## Locating the wanted band gap among crystals of space group Cm

Task: find which of 11 crystals of space group Cm has a band gap of 1.4 eV, within 0.1 eV. The band gap is calculated for one candidate at a time with mBJ in VASP. The structures were relaxed beforehand with PBE. Each candidate is listed with its known mean atomic mass:

| candidate | mean atomic mass (u) |
|---|---|
| HfTi2Si3C6 | 36 |
| ZnBeO2 | 27 |
| ZnSn2PbO6 | 61 |
| Mg4Te3Se | 70 |
| Na2Pt4Se3S3 | 97 |
| Mg3Zn2Cd3Se3S5 | 59 |
| Sc2SiGeO7 | 28 |
| AlGaIn3Sb5 | 105 |
| MgZn4CdO6 | 41 |
| Ga3InO6 | 42 |
| ScGaO3 | 33 |

Among crystals of space group Cm, earlier results show that a higher mean atomic mass mostly goes with a smaller band gap. This guides the choice of candidates.

Run 1: Sc2SiGeO7, giving 5.7 eV.

To lower the result, AlGaIn3Sb5 is tried, with a higher mean atomic mass of 105 u. It gives 0.4 eV.

The linear estimate from the last two results is a mean atomic mass of about 90 u. The closest candidate left is Na2Pt4Se3S3, at 97 u, which gives 1.3 eV.

This crystal is the match, found after three runs.